## Screening of crystals that contain scandium by density

Among 11 crystals that contain scandium, a crystal with a density within 0.100 g/cm³ of 2.350 g/cm³ is sought. Each candidate is calculated in turn with PBE, using VASP.

Each candidate's mean atomic mass is known beforehand and is given here.

```
candidate  structure  mean atomic mass (u)
Sc3Hf2N       P6/mmm                 84.31
ScAs2       fluorite                 64.93
ScAl2N3        P-62m                 23.49
ScB4          P6/mmm                 17.64
Lu2ScN3        P-6m2                 72.82
ScBSbP3        P-6m2                 45.07
CaScB2          P4mm                 26.66
Sc2GaN2        P-6m2                 37.53
LuSc4Se3       Pm-3m                 73.96
ScAl4N          Amm2                 27.82
ScSi4O         F-43m                 28.88
```

For crystals that contain scandium, earlier results indicate that the density is mostly higher where the mean atomic mass is higher. The choice of candidates follows this.

We start with ScSi4O, which gives 3.349 g/cm³. Above the target, the search moves to a lower mean atomic mass and takes ScB4 (17.64 u). This gives 2.175 g/cm³. A linear estimate from the last two results places the target near a mean atomic mass of 19.32 u. The closest remaining candidate is ScAl2N3, at 23.49 u, with 2.393 g/cm³. This crystal satisfies the tolerance and is the one looked for, and the search concludes after three runs.